Which of 11 films that contain copper has a work function of 4.56 eV, within 0.03 eV? Calculations with PBEsol in VASP are run for one candidate at a time. Earlier calculations give the mean nearest-neighbour distance of each candidate. The values are listed below.

```
candidate	crystal structure	film	mean nearest-neighbour distance (Å)
Al2CoCu(110)	P4/mmm	6.1 Å	2.45
Li10Cd5Cu2Ag3(100)	–	11 Å, Cu at the surface	2.68
NiCuTeSe(11-20)	R3m	5.5 Å	2.41
NiCu3Ag2(010)	–	11 Å, Ag at the surface	2.52
CuPt(11-20)	R-3m	6.8 Å	2.56
BaCu2As2(101)	–	8 Å, As at the surface	2.54
LaCu2Ge2(100)	I4/mmm	8.4 Å	2.55
Cu2AgSn2(100)	C2/m	11.6 Å	2.68
MgCuSb(110)	half-Heusler	10.9 Å	2.61
InCuAuSn(10-10)	–	7 Å, In at the surface	2.63
Mn2Cu3(100)	C2/m	11.0 Å	2.51
```

For films that contain copper, the work function has mostly decreased as the mean nearest-neighbour distance increased in earlier results. The choice of the next candidate follows this pattern.

1. For the first candidate, Cu2AgSn2(100), the work function is 4.48 eV.
2. The result is below the target. Moving to a smaller mean nearest-neighbour distance leads to MgCuSb(110), whose mean nearest-neighbour distance is 2.61 Å. The calculation gives 4.10 eV.
3. Contrary to the expected trend, MgCuSb(110) takes the value further from the target. This shows that the mean nearest-neighbour distance is not the only factor. The search continues. Since the result is too low, a candidate with a smaller mean nearest-neighbour distance is chosen. NiCu3Ag2(010) has a mean nearest-neighbour distance of 2.52 Å and gives 4.57 eV.

With this result the sought crystal is found. The search is complete.